We want the density of Sn6Te2Se3S (C2/m) to come to 6.302 g/cm³, within 0.020 g/cm³, by changing the biaxial strain in the (001) plane. Calculations with PBEsol in VASP show when it does. The choice is limited to -2.4, -1.2, 0, +1.2 and +2.4 %, the only settings at which runs can be made.

A first run at 0 % gives 6.232 g/cm³.

The value is too low. Since stretching a crystal usually lowers its density, the next setting to try is -2.4 %, which gives 6.401 g/cm³.

From the last two runs, a linear estimate puts the target at about -1.0 %. At -1.2 %, the nearest available setting, the result is 6.315 g/cm³.

That is close enough to 6.302 g/cm³, so we stop.